Task: pick out, from 14 single layers that contain bromine, one with a band gap of 1.087 eV (within 0.100 eV). The band gap comes from r2SCAN runs in VASP, one crystal per run.

Below is the mean nearest-neighbour distance for each candidate. These values come from earlier calculations.

```
candidate   mean nearest-neighbour distance (Å)
NbS2Br2                                  2.3936
CrBr3                                    2.5097
BiBrO                                    2.6171
HfBr2                                    2.7503
Cu2IBr                                   2.5079
NbIBrO                                   2.2965
CdGeBr6                                  2.5371
Cr2IBr3Cl2                               2.4604
V2Br3ClF2                                2.2313
ZnBr2                                    2.6209
PbBr2                                    3.0565
Cd2I2BrCl                                2.8110
HgGeBr6                                  2.5421
Bi2BrCl5                                 2.7464
```

Earlier results for single layers that contain bromine show a pattern. Those with a larger mean nearest-neighbour distance mostly have a larger band gap. This guides our choice.

First up is BiBrO, with a result of 2.846 eV. That is too high. So we pick a crystal with a smaller mean nearest-neighbour distance: V2Br3ClF2, whose mean nearest-neighbour distance is 2.2313 Å. It gives 0.470 eV. A straight line through the last two results puts the target at a mean nearest-neighbour distance of about 2.3315 Å. Of the candidates left, NbIBrO comes nearest, at 2.2965 Å, and it gave 1.165 eV. The search ends here. This crystal is the one.